### Searching among crystals that contain nitrogen for a given Young's modulus

Among 8 crystals that contain nitrogen, we look for one whose Young's modulus is 418.9 GPa, allowing 10.0 GPa. Each candidate's Young's modulus is calculated in turn using PBEsol in VASP.

From earlier calculations, the formation energy of each candidate is already known, and the values are listed below.

| candidate | formation energy (eV/atom) |
|---|---|
| YScC3N6 (Cm) | -0.8051 |
| MgGeN2 (R3m) | -0.4939 |
| Sc2AlGaN4 (P4/mmm) | -1.3048 |
| Al4P3N (Pm-3m) | -0.2441 |
| Al3InN4 (Cm) | -1.0739 |
| Sr6BiSbN2 (Fm-3m) | -0.9758 |
| Co3PbN (Pm-3m) | 0.1075 |
| Hf3BN2 (Immm) | -1.5807 |

Since earlier results for crystals that contain nitrogen show that a higher formation energy mostly comes with a lower Young's modulus, we choose the next candidate with this in mind.

The search starts with Al4P3N, for which the result is 182.3 GPa. The value is too low. A lower formation energy should help, so we take Sc2AlGaN4, whose formation energy is -1.3048 eV/atom, and obtain 383.5 GPa. Taking the last two results as points on a straight line places the target at a formation energy near -1.4914 eV/atom. With -1.5807 eV/atom, Hf3BN2 is the nearest remaining candidate. It gives 434.0 GPa. After three runs, the search stops without finding the crystal it was meant to find. The rule behind the search and the values obtained so far place the wanted formation energy between -1.5807 eV/atom and -1.3048 eV/atom, but no remaining candidate has a formation energy in that range. Of the crystals computed, Hf3BN2 came closest, with 434.0 GPa.